# Screening crystals that contain bromine for a particular band gap

Which of 11 crystals that contain bromine has a band gap of 2.25 eV, within 0.20 eV? The band gap is calculated with r2SCAN+D4 in the unnamed code, one candidate at a time.

Each candidate's mean atomic mass is known from the outset and appears in the table below.

| candidate | structure | mean atomic mass (u) |
|---|---|---|
| NH4Br | P-43m | 16.3 |
| FeBr3 | R-3 | 73.9 |
| KBr | CsCl type | 59.5 |
| RbBr | zinc blende | 82.7 |
| MnBr2 | Fd-3m | 71.6 |
| TiBr3 | P-1 | 71.9 |
| LaBr3 | P6_3/m | 94.7 |
| HgBr | I4/mmm | 140.2 |
| CaBr2 | Pnnm | 66.6 |
| CrBr2 | C2/m | 70.6 |
| NH4Br | P4/nmm | 16.3 |

The choice of candidates is guided by a trend seen in earlier results for crystals that contain bromine, in which a higher mean atomic mass is mostly accompanied by a smaller band gap.

The first calculation, for LaBr3, yields 3.58 eV. The last result lies above the target, which points to a crystal with a higher mean atomic mass. HgBr, at 140.2 u, produces 2.34 eV. This is the crystal the search was meant to find, and it took two runs to reach it.